I want to find which of 11 crystals of space group Immm has a mean nearest-neighbour distance of 2.463 Å, within 0.040 Å. I calculate the mean nearest-neighbour distance for one candidate at a time with PBEsol in VASP 6.6.1.

The table below gives the mean atomic mass of each candidate, which I already had.

| candidate | mean atomic mass (u) |
|---|---|
| Al3CoNiRh | 50 |
| TaNbS5 | 62 |
| Hg2PbTeSe2 | 149 |
| Sc3Ti2N3O4 | 28 |
| RbO | 51 |
| InBi | 162 |
| Sr3Al2Si2 | 53 |
| TiV2C3 | 31 |
| TiNbV2O8 | 31 |
| NiCu2Rh2 | 78 |
| Zr2VC3 | 45 |

Previous results for crystals of space group Immm link a higher mean atomic mass with a larger mean nearest-neighbour distance in most cases, and I choose the next candidate with that in mind.

1. Candidate 1 is TiV2C3. Result: 2.076 Å.
2. Too low. I moved to NiCu2Rh2, whose mean atomic mass is higher (78 u), and got 2.480 Å.

Close enough to 2.463 Å. This is the one.